At which pressure does the density of ZnNi2Ge (Heusler) come to 9.131 g/cm³, within 0.010 g/cm³? We answer this with r2SCAN calculations in the unnamed plane-wave code. Runs are available at 0, 1.5, 3 and 6 GPa and at no other setting.

The search begins at 0 GPa, which gives 8.988 g/cm³. With the value too low, the study turns to the side that the physics favours, because pressure raises the density. It runs 3 GPa and obtains 9.136 g/cm³. The result lies within the tolerance, which ends the search after two runs.